Adjustment of pressure to reach a prescribed lattice parameter c for Sc3BN4 (Pm)

For Sc3BN4 (Pm), the pressure giving a lattice parameter c of 11.528 Å within 0.002 Å is located with PBEsol calculations in GPAW 26.7.0. The settings available for runs are limited to 0, 3, 6 and 9 GPa.

The calculation at 0 GPa yields 11.562 Å.

It is known that pressure usually shortens the lattice parameters. With the current value too high, 6 GPa was therefore chosen next, and 11.529 Å was obtained.

This is within the tolerance, and the search ends.